Search over biaxial strain in the (001) plane for a prescribed Fermi velocity in TaVRu2 (P4/mmm)

Target: a Fermi velocity of 4.06 ×10⁵ m/s (tolerance 0.03 ×10⁵ m/s) for TaVRu2 (P4/mmm), adjusted through the biaxial strain in the (001) plane. Method: WC, FLEUR. Structural relaxation was carried out beforehand with r2SCAN. Within this data set, the setting takes the values -2.25, -1.5, -0.75 and 0 % only.

The search starts at −0.75 %, with a result of 3.68 ×10⁵ m/s. Too low. With only one run, the direction is unknown, so −2.25 % was tried next. The result is 4.06 ×10⁵ m/s. The result agrees with the target of 4.06 ×10⁵ m/s within the tolerance, so no further runs were made.